# Determination of the pressure that yields a prescribed change in volume per atom in Co3NiSi8 (Pm-3m)

The pressure at which the change in volume per atom of Co3NiSi8 (Pm-3m) reaches −7.749 %, within 0.300 %, is sought here by calculations with SevenNet-0 in SevenNet 0.13.0. The settings considered here are restricted to 4, 8, 12 and 16 GPa.

A first calculation at 8 GPa gives −4.574 %.

The value is too high. To determine which way the setting should be changed, a further run is performed at 4 GPa, which gives −2.460 %.

As the last step led away from the target, the setting is moved the other way, to 12 GPa, resulting in −6.380 %.

A straight line through the last two runs reaches the target at about 14.8 GPa. The nearest available setting, 16 GPa, gives −7.932 %.

The target is thus reached within the tolerance, and the search was completed after four runs.